**Finding the biaxial strain in the (001) plane that gives MgTe3 (P-42_1m) a set band gap**

The task was to find the biaxial strain in the (001) plane that brought the band gap of MgTe3 (P-42_1m) to 0.868 eV, within 0.008 eV. Calculations were done with HSE06@PBE in GPAW. Structural relaxation had been done separately, with PBEsol. The available runs covered -3, -2, -1 and 0 % and no other settings.

The search began at 0 %, with a result of 0.948 eV.

Because the first run, at an extreme setting, already gave a value that was too high, the search could only move in one direction. -1 % came next and gave 0.922 eV.

A linear estimate from the last two runs put the target near -3.1 %, so we ran at -3 %, the closest setting available. It gave 0.794 eV.

A straight line through the last two runs reached the target at about -1.8 %. The nearest available setting was -2 %, which gave 0.872 eV.

It was within the tolerance, so the search stopped there.